## Locating a prescribed mean nearest-neighbour distance within a set of crystals that contain selenium

The search covers 12 crystals that contain selenium. The target is a mean nearest-neighbour distance of 2.6254 Å with a tolerance of 0.0100 Å, and each candidate is calculated singly with LDA in VASP. For each candidate the mean atomic mass is known in advance, as listed below.

| candidate | structure | mean atomic mass (u) |
|---|---|---|
| Zn2SnTeSe2 | I4/mmm | 89.2 |
| HfNbV2Se8 | P2/m | 83.8 |
| TiSeS | P-6m2 | 53.0 |
| Zn5Se2S3 | R3m | 58.1 |
| GeSnSeS3 | P3m1 | 61.1 |
| SnPb2TeSe2 | I4/mmm | 136.4 |
| InSe | R3m | 96.9 |
| Ge2SeS | P4/mmm | 64.1 |
| Cu3SbSe4 | I-42m | 78.5 |
| CdSe | wurtzite | 95.7 |
| Mg2SeS | R-3m | 39.9 |
| NbTeSe | R3m | 99.8 |

For crystals that contain selenium, those with a higher mean atomic mass have mostly shown a larger mean nearest-neighbour distance in earlier results. The choice of the next candidate follows this pattern.

The first candidate is CdSe. Its mean nearest-neighbour distance comes out as 2.6078 Å. Too low a value calls for a higher mean atomic mass. The candidate InSe, with 96.9 u, is calculated next and gives 2.6251 Å. InSe meets the target with 2.6251 Å. The search needed two runs.